The biaxial strain in the (0001) plane at which IrTe2 (CdI2 type) reaches a desired volume per atom

This search asks which biaxial strain in the (0001) plane gives IrTe2 (CdI2 type) a volume per atom of 24.07 Å³, to within 0.05 Å³. Each step is a PBE+D3(BJ) calculation in VASP 6.6.1. We can compute the crystal only at 0, +1, +2 and +3 %.

The first run, at 0 %, gives 23.69 Å³. The current value is too low. It is known that stretching a crystal usually gives it more volume, so the search shifts to +1 % and finds 23.92 Å³.

A linear estimate places the target around +1.7 %. We take the nearest setting, +2 %, and obtain 24.16 Å³. The search ends without a match. Settings +1 % and +2 % sit next to each other and their results enclose the target of 24.07 Å³, but each falls outside the tolerance. The best available is +2 %, giving 24.16 Å³. Interpolating linearly between the two puts the target at roughly +1.6 %.